**Tuning the change in volume per atom of Nb3Si (Pm-3n) by pressure**

My aim in this section is to find the pressure at which Nb3Si (Pm-3n) attains a change in volume per atom of -2.070 %, to within 0.100 %. The calculations were done with PBE, using CP2K 2026.2. Calculations are available only at the following settings: 2, 4, 6 and 8 GPa.

The first run, at 6 GPa, gives -3.064 %. That is too low, but from one point alone I cannot tell which direction raises it. I therefore tried 2 GPa and obtained -1.076 %. A linear estimate from the last two results places the target near 4.0 GPa. I therefore ran at 4 GPa, the closest setting available, which gives -2.096 %. The result falls within the tolerance, and three runs were enough to reach it.